I looked for a crystal among 11 crystals that contain oxygen with a Young's modulus of 195.59 GPa within 5.00 GPa, calculating one candidate at a time with MACE-MPA-0 in MACE. Earlier calculations already give the volume per atom of every candidate. They are listed below.

| candidate | structure | volume per atom (Å³) |
|---|---|---|
| CsSe2O6 | Fd-3m | 13.884 |
| NbO2 | rutile | 12.227 |
| CrBiO3 | R32 | 13.433 |
| Zn4TeSeO2 | P-42m | 18.166 |
| VMn3O8 | Pmmm | 10.062 |
| MgBi2O6 | Pmn2_1 | 14.030 |
| KLaHf2O6 | Fm-3m | 14.018 |
| LuYNb2O8 | P1 | 12.260 |
| Zr3GeO8 | P2/m | 12.428 |
| Zn3CdO4 | I-42m | 13.420 |
| NdTiSO2 | P4/mmm | 15.108 |

The choice of candidates rests on earlier results for crystals that contain oxygen: those with a larger volume per atom mostly have a lower Young's modulus.

Zn3CdO4 comes first. The calculation gives 91.15 GPa. Too low. I moved to a smaller volume per atom with VMn3O8 (10.062 Å³), which gives 190.62 GPa. This is the crystal I was looking for, so the search ends here.